From a set of 9 crystals that contain strontium, a crystal with an effective hole mass of 2.3 mₑ, within 0.1 mₑ, is to be found by successive r2SCAN calculations with the unnamed plane-wave code. Structural relaxation was performed separately, using PBE, before the properties were computed.

Below, the candidates are given with the minimum direct gap known from earlier calculations.

```
candidate  structure  minimum direct gap (eV)
Sr2TaSbO6       I4/m                      2.1
SrPbBi4O8       Amm2                      1.7
SrY4PbO8        Amm2                      3.7
Sr2ZrSnO6     P4/mmm                      3.5
SrTi2SnO6        R32                      1.6
SrAg4PbO4         C2                      2.3
Sr2ZrTiO6     P4/mmm                      2.5
SrSc4PbO8       Amm2                      3.2
Sr2ZrHfO6       I4/m                      4.4
```

In previous results for crystals that contain strontium, the minimum direct gap and the effective hole mass tend to rise together, so a larger minimum direct gap is taken to indicate a larger effective hole mass when candidates are selected.

The first candidate, SrAg4PbO4, yields an effective hole mass of 1.4 mₑ. As the result is too low, SrY4PbO8 is calculated next, its minimum direct gap of 3.7 eV being larger. It yields 1.9 mₑ. A larger minimum direct gap is sought next because the value is too low, and Sr2ZrHfO6, with a minimum direct gap of 4.4 eV, gives 2.3 mₑ. This result is within the tolerance, so this crystal was identified as the one sought.